Target in-plane stress of Co3NiSi8 (C2/m): determination of the biaxial strain in the (001) plane

Target: an in-plane stress of −2.59 GPa for Co3NiSi8 (C2/m), within 0.20 GPa, set by biaxial strain in the (001) plane. Runs use MACE-MPA-0 in MACE. Runs can be performed at -1, -0.5, +0.5 and +1 % and at no other setting.

The first run, at −0.5 %, gives −1.23 GPa. So far the value is too high, and more stretching needs more tensile stress. This points to −1 %, which gives −2.51 GPa. The target −2.59 GPa is met within the tolerance, which ends the search after two runs.